Which of 13 crystals that contain silicon has a band gap on the k-point mesh of 3.33 eV, within 0.10 eV? Candidates are calculated one by one, using PBE+U in VASP 6.6.1. Gaps under 0.1 eV are given as zero.

Values of formation energy from earlier calculations are available for all candidates and are given here.

| candidate | formation energy (eV/atom) |
|---|---|
| Gd3Au6Si2Sn3 (Pmmn) | -0.530 |
| MgMnSi2O6 (C2/c) | -3.001 |
| GdMnSi2 (I4_1/amd) | -0.554 |
| KCr3Si2O9 (Cmcm) | -2.709 |
| BaGdAuSi3 (Fddd) | -0.604 |
| CaNiSi2O6 (C2/c) | -2.961 |
| Mn2Si2Pb2O9 (C222_1) | -2.296 |
| Gd2Pt7SiP3 (I-4m2) | -0.839 |
| Fe6SiO8 (P6_3mc) | -1.488 |
| K2Co2Si2O7 (P-31m) | -2.253 |
| CsNiSi3O8 (C2) | -2.689 |
| Sm2Gd3Si10 (P6/mmm) | -0.533 |
| MnNiSiO4 (Pnma) | -2.330 |

In crystals that contain silicon, earlier calculations show the band gap on the k-point mesh tending to be smaller when the formation energy is higher. Candidates are chosen with this in mind.

First candidate: BaGdAuSi3, giving a band gap on the k-point mesh of 0.00 eV. Next comes KCr3Si2O9, chosen for its lower formation energy of -2.709 eV/atom because the last result was too low, and it yields 2.51 eV. The value falls short of the target. We therefore moved to MgMnSi2O6, whose formation energy is lower at -3.001 eV/atom, and obtained 3.35 eV. This crystal meets the requirement, and no further candidates need checking.